We sought, among 10 crystals that contain copper, one with a longitudinal speed of sound of 8.08 km/s, within 0.10 km/s. The longitudinal speed of sound was calculated for one candidate at a time, using PET-OMAD-S in UPET 0.3.1. The mean nearest-neighbour distance of each candidate, known from earlier calculations, is listed in the following table.

| candidate | mean nearest-neighbour distance (Å) |
|---|---|
| InCuSe2 (I-42d) | 2.449 |
| TiCoCuO4 (Imma) | 1.939 |
| YCuAs2 (P4/nmm) | 2.648 |
| Cu3PS4 (Pm) | 2.170 |
| GaCuO2 (P6_3/mmc) | 1.879 |
| CuPN2 (I-42d) | 1.759 |
| InCuO2 (P6_3/mmc) | 1.912 |
| Cu6RhIr (P-6m2) | 2.552 |
| Cu5AuSn2 (Amm2) | 2.628 |
| NbAlCu2 (Heusler) | 2.616 |

Among crystals that contain copper, a larger mean nearest-neighbour distance has mostly gone with a lower longitudinal speed of sound in earlier results. The search was guided by this relation.

Starting with NbAlCu2, we obtain a longitudinal speed of sound of 4.99 km/s.

Being too low, the value calls for a smaller mean nearest-neighbour distance. For CuPN2, with 1.759 Å, the result is 8.03 km/s.

With this result within the tolerance, the crystal meets the target of 8.08 km/s, and no further candidates were examined.